## Dependence of the density of Cr3B4 (Immm) on biaxial strain in the (100) plane

At which biaxial strain in the (100) plane does Cr3B4 (Immm) attain a density of 5.649 g/cm³, within 0.020 g/cm³? The question was addressed by a series of PET-MAD-S 1.6 calculations in UPET. Of all conceivable settings, runs are possible only at 0, +1.5, +3 and +4.5 %.

The first run, at 0 %, gave 6.074 g/cm³. As the result is too high and stretching a crystal usually lowers its density, the search was moved accordingly. With +1.5 %, 5.935 g/cm³ was obtained. A linear estimate from the last two results places the target near +4.6 %. The closest available setting is +4.5 %, which gave 5.645 g/cm³. This lies within the tolerance, and the search was completed.

The runs are summarised below in chronological order.

\begin{tabular}{lr}
\hline
strain (\%) & density (g/cm³) \\
\hline
0 & 6.074 \\
1.5 & 5.935 \\
4.5 & 5.645 \\
\hline
\end{tabular}